**Tuning the minimum direct gap of SiGeN2O (Cm) by biaxial strain in the (001) plane**

The question is at which biaxial strain in the (001) plane the minimum direct gap of SiGeN2O (Cm) comes to 3.89 eV to within 0.01 eV. It is answered by calculations with PBE in the unnamed plane-wave code. The available settings are limited to -1.5, -1, -0.5 and 0 %, and each run uses one of these.

An initial run at 0 % returns 3.71 eV. Since the result at the extreme setting was already too low, the search continues on the one remaining side with −0.5 %, which gives 3.80 eV. Estimate (straight line through the last two runs): about −1.00 %. Next run at −1 %, nearest available. Result: 3.89 eV. The result agrees with the target of 3.89 eV to within the tolerance, so the search is complete after three runs.

The runs described above are listed below in the order in which they were carried out.

```
strain (%)  minimum direct gap (eV)
0                              3.71
−0.5                           3.80
−1                             3.89
```